Goal: among 11 crystals that contain carbon, find one with a Debye temperature of 250.1 K within 20.0 K. Each candidate is calculated in turn with r2SCAN using VASP 6.6.1. The table below lists the mean atomic mass of each candidate, which is already known.

| candidate | structure | mean atomic mass (u) |
|---|---|---|
| Si7C | Amm2 | 26.1 |
| Ti3SnC | Pm-3m | 54.9 |
| NbC | WC type | 52.5 |
| Nb4CN3 | Pm-3m | 53.2 |
| Sc2C3N6 | C2/m | 19.1 |
| Be2C | antifluorite | 10.0 |
| ZrTiCN | P4/mmm | 41.3 |
| Ga4SeC2S | I-4 | 51.7 |
| Zr2CN | P4/mmm | 52.1 |
| Si3GeC4 | P-43m | 25.6 |
| TaC | rock salt | 96.5 |

Among crystals that contain carbon, earlier results show that a higher mean atomic mass mostly goes with a lower Debye temperature, and the choice follows this.

With NbC as the starting point, the result is 524.8 K.

With the value too high, Ti3SnC is tried next for its higher mean atomic mass of 54.9 u. Result: 252.3 K.

The search ends here, after two runs: this crystal meets the target, 250.1 K.